We look for a crystal with a density of 7.676 g/cm³, give or take 0.300 g/cm³, among 15 crystals of space group Pmmm. The density is computed for one candidate after another, with PBEsol in the unnamed code. Below is the mean atomic mass for all candidates, known before the search starts.

```
candidate,mean atomic mass (u)
NaAgCl2,50
Ge4Se3S,70
HfTa3Si4,104
Co3Pt3Mo2,119
InFe3Co2Ir2,98
ZrTi3Si4,43
BaSrHfTiO6,55
Al3Ag,47
CoCuAgSn,87
InFe3Co3Ir,81
HfTiV2O8,38
Fe3Ni8Au,70
Ta2SiGe,116
ScCoH2,26
HfTiSi2,71
```

Among crystals of space group Pmmm, a higher mean atomic mass has mostly gone with a higher density in earlier results. We use that to guide the choice. The first candidate is NaAgCl2, and its density comes out as 3.985 g/cm³. Below the target. CoCuAgSn has a higher mean atomic mass, 87 u, and gives 10.003 g/cm³. A straight line through the last two results puts the target at a mean atomic mass of about 73 u. Of the candidates left, HfTiSi2 comes nearest (71 u), and it gives 7.540 g/cm³. That matches the target of 7.676 g/cm³, and the search ends after three runs.